## Finding the biaxial strain in the (110) plane that gives Si (diamond) a chosen volume per atom

For Si (diamond), we look for the biaxial strain in the (110) plane that gives a volume per atom of 20.05 Å³ (within 0.04 Å³). Calculations with SCC-DFTB in DFTB+ will tell us. Keep in mind that we cannot pick any setting we like. Runs exist for -1, 0, +1 and +2 % and nothing else.

We start at +1 %. The result is 20.64 Å³.

Physics tells us that stretching a crystal usually gives it more volume. The value is too high, so we step to -1 %. The result is 20.05 Å³.

That meets the tolerance. No further runs are needed.